Using PBEsol in Quantum ESPRESSO, I calculate the band gap of 11 crystals that contain indium one at a time until one reaches 2.2 eV within 0.1 eV.

For each candidate, the formation energy from earlier calculations is:

| candidate | structure | formation energy (eV/atom) |
|---|---|---|
| SrLiIn3P4 | P-43m | -0.40 |
| InCuH2O2 | C2 | -0.69 |
| In4Si2GeSnO14 | Cm | -1.98 |
| AlIn4SbAs4 | I-4 | -0.21 |
| InSb | rock salt | 0.01 |
| YGa2InN4 | R3m | -0.42 |
| AlIn3N4 | Pm-3m | -0.08 |
| Zr3InN4 | Pm-3m | -1.32 |
| In7As2N5 | R3m | 0.09 |
| AlGa4In2As7 | Imm2 | -0.28 |
| TaInO4 | P2/c | -2.44 |

In earlier results for crystals that contain indium, the band gap mostly went down when the formation energy went up. This guides the search.

For TaInO4, the first candidate, the band gap comes out as 3.6 eV. Too high, so I move to a higher formation energy and pick Zr3InN4 (-1.32 eV/atom). The result is 0.0 eV. Linear estimate from the last two runs: a formation energy of about -2.00 eV/atom. Of those left, In4Si2GeSnO14 (-1.98 eV/atom) is nearest and gives 2.2 eV. With this crystal the search is complete after three runs.